Finding the biaxial strain in the (001) plane that gives HfCl4 (P2/c) the wanted strain normal to the plane

To find out at which biaxial strain in the (001) plane the strain normal to the plane of HfCl4 (P2/c) equals -0.80 % within 0.08 %, a series of PBE+D3(BJ) runs was made in VASP 6.6.1. We only have calculations at -1.5, -0.75, +0.75 and +1.5 %, so those are the settings to choose from.

The search begins at +0.75 %, with a result of -0.37 %.

So far the result is too high. We know that a crystal that is stretched in a plane usually gets thinner across it, so the search moves to +1.5 %. That run gives -0.75 %.

This is close enough to the target of -0.80 %, and the search ends after two runs.